**Identification of a crystal with a target mean nearest-neighbour distance among crystals of three elements**

For a set of 12 crystals of three elements, a candidate with a mean nearest-neighbour distance of 2.62 Å, within 0.03 Å, was sought. The calculations were performed with UPET and PET-OMAD-S, one candidate at a time.

The mean atomic mass of each candidate, which is already known, is listed in the following table.

| candidate | mean atomic mass (u) |
|---|---|
| W2MoO9 (Cmmm) | 51 |
| Al3AsP2 (Imm2) | 36 |
| InB4P5 (Cm) | 31 |
| Ru2SiGe (Pmn2_1) | 76 |
| Ga2CoRu (P4/mmm) | 75 |
| BaCaSi4 (C222_1) | 48 |
| ZrCu2N2 (P-3m1) | 49 |
| AlGa3Sb4 (Cm) | 90 |
| In2TeS (P4/mmm) | 97 |
| Ti3P2Se3 (P-62m) | 55 |
| Hf2SnO6 (Immm) | 64 |
| GaInN2 (C2/m) | 53 |

Candidates were selected with the help of earlier results for crystals of three elements, which show that a higher mean atomic mass mostly coincides with a larger mean nearest-neighbour distance.

1. The first candidate was Ti3P2Se3, for which a mean nearest-neighbour distance of 2.51 Å was obtained.
2. A crystal with a higher mean atomic mass was required, since the result was too low. For Hf2SnO6, with 64 u, the calculation yielded 2.18 Å.
3. The value for Hf2SnO6 runs against the assumed trend and lies further from the target, which shows that more than the mean atomic mass is involved. Further candidates were considered. Since the value fell short of the target, In2TeS, with a higher mean atomic mass of 97 u, was calculated next, yielding 2.94 Å.
4. As the value was too high, Ru2SiGe was taken next because of its lower mean atomic mass of 76 u. A value of 2.45 Å was obtained.
5. According to a linear estimate, the target corresponded to a mean atomic mass of about 83 u. The next candidate was AlGa3Sb4 (90 u), which gave 2.65 Å.

Since this result lies within the tolerance, the search was concluded with this crystal.